## Choosing the share of Fe replaced by Ru at which MnFeAs (P-62m) attains a required volume per atom

This section looks for the share of Fe replaced by Ru at which the volume per atom of MnFeAs (P-62m) comes to 13.29 Å³ (to within 0.10 Å³). The calculations use SevenNet-l3i5 in SevenNet. Calculations can be run only at the following settings: 0, 33.3, 66.7 and 100 %.

We begin at 33.3 %, which gives 13.58 Å³.
The value is too high. A single run cannot tell us in which direction to move, so we try 0 % next, which gives 13.01 Å³.
The target of 13.29 Å³ lies between the results for 0 % and 33.3 %, which are neighbouring settings, yet neither result falls within the tolerance. The closer of the two is 0 %, with 13.01 Å³. A straight line between the two results reaches the target at about 16 %.